Matching a specified band gap among crystals that contain selenium

Target: band gap of 5.239 eV, tolerance 0.100 eV. Candidates: 12 crystals that contain selenium. Method: TASK. Program: VASP 6.6.1. Calculations are made one candidate at a time. Prior to these calculations, all structures were relaxed with HSE06+D3.

For guidance, the previously known mean atomic mass of each candidate is listed.

| candidate | mean atomic mass (u) |
|---|---|
| Bi4Sb2Se3 (P-3m1) | 146.26 |
| Se2C (rutile) | 56.65 |
| Sb2TeSe2 (R-3m) | 105.81 |
| SeCO (R3m) | 35.66 |
| MoSe2 (R3m) | 84.63 |
| Se2C (Pa-3) | 56.65 |
| AsSe2 (C2) | 77.62 |
| BiSe2 (C2/m) | 122.31 |
| Se2C (P4_2/mnm) | 56.65 |
| InSe (R3m) | 96.90 |
| Se2C (Pbcn) | 56.65 |
| Se2C (Cmce) | 56.65 |

Selection rule, valid for crystals that contain selenium: a higher mean atomic mass mostly indicates a smaller band gap, according to earlier results.

Candidate 1: Se2C (Cmce). Calculated band gap: 3.241 eV.

Below target. Selecting a lower mean atomic mass: SeCO, mean atomic mass 35.66 u, result 5.308 eV.

This crystal is the one sought, and the search ends.